The aim was to find the pressure at which the density of Ba2ZrTiO6 (Fm-3m) reached 6.31 g/cm³, within 0.02 g/cm³. This was done with PBE calculations in CP2K. Runs were possible at 0, 2.5, 5, 7.5 and 10 GPa and at no intermediate or further settings.

The first run, at 0 GPa, gave 5.96 g/cm³.
The result up to this point had been too low. As pressure raises the density, 5 GPa lay on the side that should correct this, and it gave 6.14 g/cm³.
A straight line through the last two runs reached the target at about 9.7 GPa. The nearest available setting was 10 GPa, which gave 6.31 g/cm³.
The result lay within the tolerance of the target, so the search for 6.31 g/cm³ was complete after three runs.

The table below collects every run from this section, in the order in which they were performed.

| pressure (GPa) | density (g/cm³) |
|---|---|
| 0 | 5.96 |
| 5 | 6.14 |
| 10 | 6.31 |